At which number of layers does the electron affinity of MoTe2 (P6_3/mmc) reach 4.055 eV, within 0.008 eV? Calculations with optB88-vdW in SIESTA answer this. Before the calculations, all structures were relaxed with rev-vdW-DF2. Runs can be made at 1, 2, 3 and 4 layers only.

A first calculation at 1 layer yields 3.885 eV. A result that is too low at an extreme setting leaves settings on one side only. The search therefore continued with 3 layers. This run gave 4.017 eV. The value moved toward the target but did not reach it. So 4 layers is tried next. It gives 4.054 eV. This is within the tolerance, and the search ended.